Picking a crystal with a set change in volume per atom from chlorine-doped crystals

The question is which of 16 chlorine-doped crystals has a change in volume per atom of −0.82 %, within 0.05 %. To answer it, the change in volume per atom is calculated with rVV10 in the unnamed plane-wave code, one candidate after the other. The table lists the distance to the site's neighbours of each candidate, taken from earlier calculations.

```
candidate    crystal structure                                                               defect  mean distance to neighbours (Å)
Hf4TaTe4S6               P-3m1                                           Cl-doped, cell of 60 atoms                            2.675
WMo3Te7Se                 P3m1                                           Cl-doped, cell of 48 atoms                            2.547
SnS                       Pnma  Cl-doped, +2.4% biaxial strain in the (100) plane, cell of 32 atoms                            2.972
Bi4Se3                    R-3m                                           Cl-doped, cell of 28 atoms                            2.996
Ta2MoTe2Se4               P3m1                                           Cl-doped, cell of 36 atoms                            2.508
WTeSe                   P6_3mc                                           Cl-doped, cell of 24 atoms                            2.579
WMoSe4                   P-6m2                                           Cl-doped, cell of 24 atoms                            2.552
GeSnSe2                 Pmn2_1                                           Cl-doped, cell of 32 atoms                            2.894
Sn2SeS                  Pmn2_1                                           Cl-doped, cell of 32 atoms                            2.961
Mo2SBr2                   Cmcm                                           Cl-doped, cell of 30 atoms                            2.566
W3MoS8                   P-6m2                                           Cl-doped, cell of 36 atoms                            2.562
Sc2GeTe2Se2                R3m                                           Cl-doped, cell of 28 atoms                            2.685
Pt5Te2Se8                 C2/m                                           Cl-doped, cell of 30 atoms                            2.693
Mo4Te5S3                    Cm                                           Cl-doped, cell of 24 atoms                            2.566
PdS2                      Pbca                                           Cl-doped, cell of 24 atoms                            2.587
Sb2TeSe2                   R3m                                           Cl-doped, cell of 35 atoms                            3.162
```

Within chlorine-doped crystals, those with a larger distance to the site's neighbours have mostly shown a larger change in volume per atom in earlier results, and this guides the search.

First in line is Cl-doped Sn2SeS, with a calculated value of −0.04 %. Too high. A smaller distance to the site's neighbours should help, so Cl-doped Pt5Te2Se8 (2.693 Å) comes next and yields 0.19 %. Against expectation, Cl-doped Pt5Te2Se8 gives a value further from the target, so the distance to the site's neighbours is only part of the picture. The search continues. To bring the value down, the search moves to a smaller distance to the site's neighbours. With 2.508 Å, Cl-doped Ta2MoTe2Se4 is chosen, and it gives −1.94 %. Next comes Cl-doped PdS2, whose distance to the site's neighbours of 2.587 Å is closest to the linear estimate of 2.605 Å. Its result is −0.41 %. Since the value is too high, we turn to Cl-doped WMo3Te7Se, with a smaller distance to the site's neighbours of 2.547 Å. The result is −0.78 %. With this result, the search has found its crystal after five runs.